**Selection of a crystal by minimum direct gap from crystals of space group P-4m2**

This search looked for a minimum direct gap of 0.49 eV, within 0.10 eV, among 13 crystals of space group P-4m2. The minimum direct gap was computed candidate by candidate with B3LYP in VASP. The calculations used structures relaxed beforehand with PBEsol.

The table below gives the known mean atomic mass of every candidate.

| candidate | mean atomic mass (u) |
|---|---|
| GaAlAs2 | 61.6 |
| NaIn3Sb2Te2 | 108.3 |
| KIn3Sb2Te2 | 110.3 |
| In2AsP | 83.9 |
| ZnCdTe2 | 108.2 |
| In2SbAs | 106.6 |
| TiSiC2 | 25.0 |
| Si7Ge8Sn | 56.0 |
| In3AuSb2Te2 | 130.0 |
| MgZnTe2 | 86.2 |
| AlBAs2 | 46.9 |
| GaAl3N4 | 25.8 |
| GeSiC2 | 31.2 |

The choice of candidates followed a trend seen in earlier results for crystals of space group P-4m2: where the mean atomic mass was higher, the minimum direct gap was mostly smaller.

First, GeSiC2 was calculated. Its minimum direct gap came out as 3.34 eV. Above target, so the search moved to a higher mean atomic mass: NaIn3Sb2Te2 (108.3 u) gave 1.14 eV. Since the value exceeded the target, In3AuSb2Te2 was chosen for its higher mean atomic mass of 130.0 u. Its result was 0.48 eV. This was the crystal sought, and the search for 0.49 eV ended after three runs.